Which of the crystals of three elements has the wanted Young's modulus

Our goal is a crystal with a Young's modulus of 337.4 GPa, allowing 10.0 GPa either way. There are 12 crystals of three elements to choose from, and each calculation, done with PET-OMat-S in UPET, covers one of them. Earlier calculations give the mean nearest-neighbour distance for each candidate, as listed here.

| candidate | structure | mean nearest-neighbour distance (Å) |
|---|---|---|
| TaRuC2 | P4/mmm | 2.20 |
| Ti5Al4Cu | P4/mmm | 2.79 |
| Hg2TeS | P-4m2 | 2.70 |
| MgCdAg2 | Heusler | 2.91 |
| Hf8C5N | C222 | 2.27 |
| Al3GaCu2 | Pmmm | 2.52 |
| Li8Te3S | Pm-3m | 2.64 |
| Ta3Al4C6 | R-3m | 2.07 |
| WMo2C3 | Cm | 2.20 |
| GaIn2As3 | I-4m2 | 2.60 |
| Ti3TaC2 | P6_3/mmc | 2.26 |
| Fe3Ni3Se4 | Cm | 2.42 |

This trend holds for crystals of three elements in earlier results: a larger mean nearest-neighbour distance mostly comes with a lower Young's modulus. It helps us decide which candidate to try. As a first try we take Hg2TeS. The calculated Young's modulus is 35.7 GPa. Since the result is too low, TaRuC2 comes next. Its mean nearest-neighbour distance of 2.20 Å is smaller. The calculation gives 269.6 GPa. Being below the target, the result points to a smaller mean nearest-neighbour distance. For Ta3Al4C6 (mean nearest-neighbour distance 2.07 Å), the calculation gave 334.4 GPa. This crystal meets the target, and we have found it after three runs.